Using the unnamed code with PBEsol, we look for the biaxial strain in the (001) plane at which the mean nearest-neighbour distance of ThB6 (Pm-3m) comes to 1.800 Å, to within 0.002 Å. Runs are possible only at -1.6, -0.8, 0, +0.8 and +1.6 %.

First run: 0 %, giving 1.811 Å.

It is known that stretching a crystal usually moves its atoms apart. With the current value too high, that points to -0.8 %, and the run there gives 1.800 Å.

The target of 1.800 Å is met within the tolerance, and the search is complete after two runs.